# Search over share of In replaced by Mg for a specified volume per atom of GaIn3 (I4/mmm)

We require the share of In replaced by Mg that brings the volume per atom of GaIn3 (I4/mmm) to 23.335 Å³ (tolerance 0.200 Å³). Runs were made with MACE at the MACE-MPA-0 level. Runs are limited to 0, 33.3, 66.7, 83.3 and 100 %, and no intermediate settings are available.

A first calculation at 100 % yields 21.020 Å³. Starting from an extreme setting produced a value that is too low, so every remaining candidate lies on the opposite side. Running 66.7 % next yields 21.972 Å³. A straight line through the last two runs reaches the target at about 19 %. The nearest available setting is 33.3 %, which gives 23.341 Å³. The result is within tolerance of the target of 23.335 Å³, and the search closes here.

All calculations referred to above are set out below in the order performed.

| share replaced (%) | volume per atom (Å³) |
|---|---|
| 100 | 21.020 |
| 66.7 | 21.972 |
| 33.3 | 23.341 |